# A target band gap among crystals that contain gallium

We seek a crystal with a band gap of 0.54 eV, within 0.10 eV, among 12 crystals that contain gallium. Each candidate is calculated in turn with LDA, using GPAW. The atomic positions and cell shapes had been optimised with r2SCAN in advance.

The following table gives the known mean atomic mass of each candidate.

| candidate | structure | mean atomic mass (u) |
|---|---|---|
| AlGa2SbAs2 | P3m1 | 73.0 |
| AlGa2B3N6 | Cm | 23.6 |
| Al2GaAuSb4 | Cm | 101.0 |
| GaSb | P4/mmm | 95.7 |
| Ga4Sb3As | Cmmm | 89.9 |
| Ga4CO4 | Cmc2_1 | 39.4 |
| Al2Ga2AsP3 | Cm | 45.2 |
| Ga6As5P | Cm | 68.7 |
| AlGa4As5 | Cm | 68.0 |
| AlGa3InBP6 | P1 | 45.6 |
| Ga8As5P3 | P2 | 64.1 |
| ScAlGa2O6 | R3 | 30.7 |

Earlier results for crystals that contain gallium show that the mean atomic mass and the band gap mostly move in opposite directions. This trend guides the choice of candidates.

The calculation begins with Al2GaAuSb4 and yields 0.00 eV. Too low a value calls for a lower mean atomic mass. The candidate Ga4Sb3As, with 89.9 u, is calculated next and gives 0.00 eV. The result is below the target. Moving to a lower mean atomic mass leads to AlGa2SbAs2, whose mean atomic mass is 73.0 u. The calculation gives 0.00 eV. The target lies above this value. The next crystal should have a lower mean atomic mass, and Ga8As5P3, at 64.1 u, is chosen. Its result is 0.80 eV. The last two results define a straight line that meets the target at a mean atomic mass near 67.0 u. The candidate AlGa4As5, with 68.0 u, comes closest. The calculation gives 0.58 eV. At 0.58 eV, the value for AlGa4As5 is close enough to 0.54 eV. The search is complete after five runs.